## Locating the strain along [100] under uniaxial stress at which V2O5 (P2_1/m) reached the desired minimum direct gap

In this section, the strain along [100] under uniaxial stress was sought at which the minimum direct gap of V2O5 (P2_1/m) reached 1.800 eV to within 0.004 eV. The runs were made with LDA in SIESTA. The crystal structures had been relaxed beforehand with r2SCAN+D3(BJ). Only the settings -1.2, 0, +1.2 and +2.4 % were open to calculation.

The value obtained in the first run, at 0 %, was 1.745 eV. The value was too low. Since one run alone did not indicate the direction, a second one followed at +1.2 %, giving 1.777 eV. A linear estimate from the last two runs placed the target near +2.1 %. The run was made at the nearest available setting, +2.4 %, and gave 1.800 eV. This lay within the tolerance of the target, and the search ended there after three runs.

For reference, every run of this search is collected below in chronological order.

| strain (%) | minimum direct gap (eV) |
|---|---|
| 0 | 1.745 |
| 1.2 | 1.777 |
| 2.4 | 1.800 |